**Search over strain along [100] under uniaxial stress for a target density in TlPd5As (P4/mmm)**

Using UPET with PET-OMat-S, runs for TlPd5As (P4/mmm) at different values of strain along [100] under uniaxial stress are made until the density comes within 0.006 g/cm³ of 11.330 g/cm³. Runs can be done at -2, -1, 0, +1 and +2 % only.

First run at 0 %: 11.346 g/cm³. With the value too high and the fact that stretching a crystal usually lowers its density, +2 % is the next setting to run. It yields 11.290 g/cm³. From the last two runs, a linear estimate gives roughly +0.6 %. The closest setting that can be run is +1 %, and it yields 11.318 g/cm³. Neither 0 % nor +1 % comes within tolerance of the target, although the two neighbours bracket 11.330 g/cm³. Of the two, +1 % is closer, at 11.318 g/cm³. By linear interpolation the target would sit at about +0.6 %.